Which of 10 crystals that contain titanium comes to a bulk modulus of 274.25 GPa, give or take 4.00 GPa? To find out, PET-OMAD-S calculations in UPET 0.3.1 are run for one candidate at a time.

Earlier calculations give the formation energy of each candidate, as listed in the table below.

| candidate | structure | formation energy (eV/atom) |
|---|---|---|
| TiNbGe4 | F222 | −0.489 |
| TiNbN2 | C2/m | −1.576 |
| Ti3WSi5Ge3 | P2 | −0.509 |
| TiCuRuW | P4mm | −0.084 |
| TiTa2W3 | P2/m | −0.032 |
| TiTaNb2C2 | P3m1 | −0.616 |
| TiTa2Si6 | C222 | −0.614 |
| TiRu | CsCl type | −0.748 |
| Hf3TiN4 | P4/mmm | −1.928 |
| Ti3C2N | Immm | −1.324 |

Within crystals that contain titanium, previous results suggest that a higher formation energy usually comes with a lower bulk modulus, so the formation energy serves as a guide.

The search opens with TiTaNb2C2, for which the result is 184.23 GPa. Since the result lies below the target, the next candidate should have a lower formation energy. The crystal TiNbN2, with −1.576 eV/atom, gives 276.97 GPa. The value is close enough to the target of 274.25 GPa, so the search ends with this crystal.